Of 11 crystals that contain indium, one is sought whose shear modulus is 26.93 GPa, within 2.00 GPa. Runs use MACE-MPA-0 in MACE 0.3.16, one candidate after another. The table lists the formation energy for each candidate, taken from earlier calculations.

```
candidate     structure  formation energy (eV/atom)
Li2GaInO4          P2/m                      −1.938
AlInCu2Se4        P-3m1                      −0.356
In2AsP            F-43m                      −0.233
GaIn6As7             R3                      −0.255
Y2Sc2AlInSb6       P2/m                      −0.565
GaInAg2O4          P2/m                      −1.254
In5Ag            P4/mmm                       0.000
InTe               Pnnm                      −0.289
Sc3InO6              Pc                      −3.141
Al3In3P4N2         P3m1                      −0.310
InCu3Au3Sn5        P3m1                      −0.097
```

In earlier results for crystals that contain indium, the shear modulus was mostly lower where the formation energy was higher. This rule, limited to crystals that contain indium, informs the selection.

First candidate: Sc3InO6. It gives 77.79 GPa. Since the value is too high, Y2Sc2AlInSb6 is chosen for its higher formation energy of −0.565 eV/atom. Its result is 26.86 GPa. That result meets the target of 26.93 GPa, and the search stops after two runs.